Calculations with PBE in GPAW with local orbitals are made, one candidate after another, to find which of 11 crystals of space group Pm reaches a minimum direct gap of 4.14 eV within 0.09 eV.

Each candidate is listed below with its mean atomic mass, a quantity already known:

| candidate | mean atomic mass (u) |
|---|---|
| WSnO5 | 55 |
| HfSi5N8 | 31 |
| Si5PbN8 | 33 |
| Ge3Sn3N8 | 49 |
| Ta3SbO10 | 59 |
| ZnSnO2 | 54 |
| Ta3VO10 | 54 |
| Na2SbH2Cl | 34 |
| In3BP4 | 60 |
| Na2SbH2I | 49 |
| Si5GeN8 | 23 |

For crystals of space group Pm, previous results indicate that the minimum direct gap is mostly smaller where the mean atomic mass is higher. The choice of the next candidate is based on this trend.

The first candidate is Ta3SbO10, for which the minimum direct gap comes out as 2.04 eV.

Since the value is too low, Na2SbH2Cl is calculated next, its mean atomic mass (34 u) being lower. The result is 0.78 eV.

The calculation for Na2SbH2Cl does not follow the rule of thumb, as the result moves away from the target. Other factors besides the mean atomic mass are evidently involved, and further candidates are considered. As the result falls short of the target, the next candidate should have a lower mean atomic mass. Si5GeN8, with 23 u, gives 4.08 eV.

The search thus ends with this crystal, whose value matches the target of 4.14 eV within the tolerance.